For TiTa (P3m1), the task is to find the pressure at which the density comes to 11.23 g/cm³, give or take 0.03 g/cm³. The runs were done with EAM in LAMMPS 22 Jul 2025. Since the calculations can only be done at 0, 1.5, 3 and 6 GPa, the question really comes down to which of these settings gets closest.

The first run, at 1.5 GPa, gives 10.84 g/cm³. The current result is too low, and pressure raises the density. Putting those two together, the next setting to try was 3 GPa. It gave 10.97 g/cm³. From the last two runs, a linear estimate gives about 6.0 GPa. Taking the nearest available setting, 6 GPa, the result is 11.22 g/cm³. That is close enough to 11.23 g/cm³, so no further runs were needed.